Screening films that contain cadmium for a specified surface energy

Which of 14 films that contain cadmium has a surface energy of 0.43 J/m², to within 0.01 J/m²? To answer this, the surface energy is calculated with PET-OMat-S+D3(BJ) in UPET for one candidate at a time.

Earlier calculations provide the mean nearest-neighbour distance for every candidate, as given in the following table.

\begin{tabular}{lrrr}
\hline
candidate & crystal structure & film & mean nearest-neighbour distance (Å) \\
\hline
ZnCdTe2(11-20) & P3m1 & 4.5 Å & 2.6640 \\
HgCdTe2(100) & Pmn2\_1 & 6.9 Å & 2.7969 \\
CdTe(110) & zinc blende & 7.0 Å & 2.7972 \\
ZnCdSe2(010) & Pmc2\_1 & 21.6 Å & 2.5027 \\
Cd6Te5Se(10-10) & P31m & 20.8 Å & 2.7478 \\
Zn3CdSe2S2(11-20) & P3m1 & 8.0 Å & 2.3706 \\
CdHgSeS(11-20) & R3m & 6.4 Å & 2.5429 \\
CdSe(110) & zinc blende & 6.6 Å & 2.6186 \\
ZnCd2SeS2(100) & Imm2 & 6.1 Å & 2.3972 \\
CdHg2Te3(010) & Imm2 & 13.8 Å & 2.7965 \\
MgZnCd3Te5(11-20) & R3m & 9.0 Å & 2.7301 \\
CdSiBi2(110) & I-42d & 9.2 Å & 2.7348 \\
Mg2CdO3(110) & I4/mmm & 8.9 Å & 2.1275 \\
Cd4TeSeS2(010) & Cm & 10.7 Å & 2.5690 \\
\hline
\end{tabular}

Among films that contain cadmium, a larger mean nearest-neighbour distance has in earlier results mostly gone together with a lower surface energy. The search draws on this tendency. The first calculation, for Cd4TeSeS2(010), gives a surface energy of 0.39 J/m². To raise the result, the search moves to a smaller mean nearest-neighbour distance, selecting ZnCdSe2(010) (2.5027 Å). The value obtained is 0.46 J/m². A straight line through the last two results places the target at a mean nearest-neighbour distance of about 2.5311 Å. Of the remaining candidates, CdHgSeS(11-20) comes closest, with 2.5429 Å, and gives 0.43 J/m². This crystal thus satisfies the criterion, and the search ends here.